**Target mean nearest-neighbour distance in crystals that contain copper**

We search 12 crystals that contain copper for a mean nearest-neighbour distance of 2.6759 Å, within 0.0500 Å. One candidate is calculated at a time, with HSE06 in the unnamed code.

Each candidate's mean atomic mass is already known. It is listed below.

| candidate | structure | mean atomic mass (u) |
|---|---|---|
| ScCuSe2 | I-42d | 66.61 |
| TaCu2 | Immm | 102.68 |
| Ti3TaCu2 | P4/mmm | 75.27 |
| GaCuSeS | Cc | 61.08 |
| CuBC4N4 | P-43m | 17.84 |
| ZnGa2CdCu2S6 | P1 | 53.06 |
| NiCuPd2Sn4 | C2/m | 101.24 |
| CuCSN | R3m | 30.41 |
| ZnCu2GeTe4 | I-4 | 96.94 |
| SrCu2O3 | Cmmm | 43.78 |
| CuAuPdSn2 | P3m1 | 120.87 |
| GaCuSe2 | R-3m | 72.80 |

Among crystals that contain copper, a higher mean atomic mass mostly goes with a larger mean nearest-neighbour distance. Earlier results show this, and the search uses it.

First candidate: NiCuPd2Sn4. Result: 2.6073 Å. The result is below the target. Next is TaCu2, whose mean atomic mass is higher, at 102.68 u. It gives 2.6007 Å. TaCu2 goes the wrong way. The mean atomic mass alone does not decide the result. We continue. Since the value is below the target, a crystal with a higher mean atomic mass is chosen next. This is CuAuPdSn2, at 120.87 u, and it gives 2.6904 Å. This is the one that was looked for. The search stops after three runs.